We want the biaxial strain in the (010) plane at which Ge2SeS (Pmn2_1) has a band gap of 0.98 eV, give or take 0.02 eV. The runs below use rev-vdW-DF2 in VASP 6.6.1. The choice is limited to -0.8, 0, +0.8 and +1.6 %, so any answer has to be one of those.

I started at 0 %, which gives 0.79 eV. Too low, but a single run doesn't show the trend. A second run at −0.8 % gives 0.60 eV. Drawing a straight line through the last two points puts the target near +0.80 %. The closest setting I can use is +0.8 %, and it gives 0.97 eV. That meets the target within the tolerance, and the search ends here.